Question: which of 11 crystals of space group P6_3/mmc has a maximum zone-centre phonon frequency without LO shift of 232.6 cm⁻¹, within 20.0 cm⁻¹? The maximum zone-centre phonon frequency without LO shift is calculated with PBEsol in the unnamed plane-wave code, one candidate at a time. Table: bulk modulus for each candidate, from earlier calculations.

| candidate | bulk modulus (GPa) |
|---|---|
| Nb2AlC | 187 |
| Hf2InN | 157 |
| In3Co | 50 |
| ZrInNi2 | 153 |
| ThHg2 | 91 |
| RbGaTe2 | 32 |
| Nb2Al3Pt | 179 |
| Hf2GaC | 150 |
| ZnWN2 | 286 |
| LiAgGe | 69 |
| Ta2Al3Ni | 180 |

Earlier results for crystals of space group P6_3/mmc show that those with a higher bulk modulus mostly have a higher maximum zone-centre phonon frequency without LO shift. This guides the choice.

The first candidate is Ta2Al3Ni. Its maximum zone-centre phonon frequency without LO shift comes out as 552.2 cm⁻¹. To lower the result, the next crystal has a lower bulk modulus: LiAgGe, 69 GPa, giving 359.8 cm⁻¹. The value exceeds the target, so the choice moves to a lower bulk modulus. RbGaTe2 (32 GPa) gives 180.5 cm⁻¹. A linear estimate puts the target at a bulk modulus of about 43 GPa. In3Co, at 50 GPa, is the nearest remaining candidate and gives 227.4 cm⁻¹. With this result the target 232.6 cm⁻¹ is met, and this crystal is the answer.